We look for a crystal among 12 crystals that contain silicon with a band gap of 5.9 eV, to within 0.2 eV. Each run covers one candidate, with PBE+D3(BJ) in SIESTA. All calculations use structures relaxed with PBE. The mean atomic mass is available for all candidates:

| candidate | mean atomic mass (u) |
|---|---|
| Zn2SiO4 (I-42d) | 31.83 |
| Si7GeC8 (P3m1) | 22.83 |
| SiO2 (P3_221) | 20.03 |
| SiO2 (P4_12_12) | 20.03 |
| Si2Ge3SnN8 (R-3m) | 36.06 |
| Si2GeN4 (Pm) | 26.40 |
| SiGeN2O (Cm) | 28.95 |
| Si3GeC2 (C2) | 30.15 |
| MgZn3Si2Sn2N8 (C2) | 39.13 |
| Cu2HgSiSe4 (I-4) | 83.96 |
| La3AgSiS7 (P6_3) | 64.76 |
| SiGeO4 (C2) | 27.45 |

Earlier results for crystals that contain silicon show that those with a higher mean atomic mass mostly have a smaller band gap. This guides the choice.

We start with Si7GeC8. Its band gap comes out as 2.0 eV. This is too low, so next is a crystal with a lower mean atomic mass: SiO2 (P3_221), with 20.03 u. It gives 5.7 eV. This is the crystal that was looked for, and the search ends.